Picking a crystal from crystals of four elements by its minimum direct gap

This search aims to find which of 11 crystals of four elements reaches a minimum direct gap of 0.795 eV, to within 0.100 eV. The calculations use HSE06 in PySCF 2.15.1, one crystal after another. The structures themselves were not optimized in this step but had already been relaxed with PBEsol.

The table below lists the mean atomic mass of each candidate, which is already known.

| candidate | structure | mean atomic mass (u) |
|---|---|---|
| CdHgSeS | R3m | 106 |
| AlGaIn2P4 | Pm | 56 |
| ZnCdHgTe3 | P3m1 | 127 |
| ScInAg2O4 | P-3m1 | 55 |
| K2GeSnO4 | C2 | 42 |
| Cd2HgTe2Se | P3m1 | 127 |
| Tl2BiSbS4 | C2/m | 108 |
| K4CuAgP2 | C2/m | 49 |
| AlBPN | P3m1 | 21 |
| Al2GaInN4 | P-42m | 37 |
| AlGaIn2N4 | Pm | 48 |

The choice is guided by a trend seen in earlier results for crystals of four elements: those with a higher mean atomic mass mostly have a smaller minimum direct gap.

For AlBPN, the first crystal tried, the result is 2.286 eV. That is too high, so the next candidate should have a higher mean atomic mass: AlGaIn2P4, with 56 u. It gives 1.930 eV. Since the value is above the target, the search moves to a crystal with a higher mean atomic mass, namely Tl2BiSbS4 (108 u), which gives 0.414 eV. On a linear estimate from the last two results, the target lies at a mean atomic mass near 95 u. CdHgSeS, with 106 u, is the closest of the remaining crystals and gives 0.457 eV. The search closes here with nothing found. The results so far, read together with the rule that guided each choice, place the wanted mean atomic mass between 56 u and 106 u. No candidate left to try lies in that range, and the closest any result came was CdHgSeS's 0.457 eV.